This section seeks, among 10 crystals of space group I-42m, one whose formation energy is −0.5632 eV/atom within 0.0200 eV/atom. Each candidate is calculated in turn with OFR2 in VASP. For each candidate, the mean nearest-neighbour distance is already known from earlier calculations and is given in the following table.

| candidate | mean nearest-neighbour distance (Å) |
|---|---|
| InCd2AgSe4 | 2.61 |
| TlCd2AgSe4 | 2.63 |
| CdAu2GeTe4 | 2.68 |
| AlCd2AgSe4 | 2.48 |
| Cu2HgSiTe4 | 2.58 |
| Ag2HgSiTe4 | 2.63 |
| CdAu2SnTe4 | 2.74 |
| MgCd2HgSe4 | 2.59 |
| GaCd2AgSe4 | 2.49 |
| CdAu2SiTe4 | 2.63 |

The choice of the next candidate draws on earlier results for crystals of space group I-42m: there, a larger mean nearest-neighbour distance mostly accompanies a higher formation energy.

Starting with Cu2HgSiTe4, the calculation gives −0.1191 eV/atom.

The result is too high, so the next candidate should have a smaller mean nearest-neighbour distance: AlCd2AgSe4, at 2.48 Å, which gives −0.6585 eV/atom.

From a straight line through the last two points, a mean nearest-neighbour distance of about 2.50 Å should meet the target. The nearest candidate left is GaCd2AgSe4, at 2.49 Å, giving −0.5665 eV/atom.

Here the tolerance is met, and this crystal is the one that was looked for.